Which of 11 crystals of space group I4mm has a maximum zone-centre phonon frequency without LO shift of 630 cm⁻¹, within 20 cm⁻¹? We calculate the maximum zone-centre phonon frequency without LO shift one candidate at a time with PET-OMat-S in UPET 0.3.1.

The bulk modulus of each candidate is known from earlier calculations, as listed below.

```
candidate,bulk modulus (GPa)
CoNiRu,187.42
Ti2MoCN2,273.59
ZrHfTiN3,248.55
HfTiCu2Ge2,132.28
NbW2Si3Ge3,172.91
Ti7C3N4,255.84
AlRhRu,207.44
Nb3ZnNi,154.61
Cs2NiBrCl5,11.26
TiCoNiSi6,138.19
SrPtSn3,61.61
```

Among crystals of space group I4mm, a higher bulk modulus has mostly gone with a higher maximum zone-centre phonon frequency without LO shift in earlier results, and this guides the search. We start with TiCoNiSi6, whose maximum zone-centre phonon frequency without LO shift comes out as 401 cm⁻¹. This is too low, so a crystal with a higher bulk modulus follows: ZrHfTiN3 (248.55 GPa), giving 597 cm⁻¹. A straight line through the last two results puts the target at a bulk modulus of about 267.13 GPa. Of the remaining candidates, Ti2MoCN2 (273.59 GPa) comes nearest and gives 685 cm⁻¹. Joining the last two results by a straight line gives a bulk modulus of about 257.94 GPa for the target. Ti7C3N4, with 255.84 GPa, is nearest and gives 620 cm⁻¹. The target is reached by Ti7C3N4, at 620 cm⁻¹.